The exercise asked at which biaxial strain in the (11-20) plane the density of Zn3CdSe2S2 (R3m) reached 4.64 g/cm³, within 0.01 g/cm³. Calculations with MACE-MPA-0 in MACE were used to answer it. Calculations were limited to the settings -1.2, 0, +1.2 and +2.4 %.

The first run, at −1.2 %, gave 4.77 g/cm³. At this stage the value was too high. It is known that stretching a crystal usually lowers its density. The search therefore continued with 0 %, and the result was 4.70 g/cm³.

The linear estimate from the last two runs was about +1.0 %. The closest setting available was +1.2 %, and it gave 4.63 g/cm³. The value was within the tolerance of the target, which ended the search.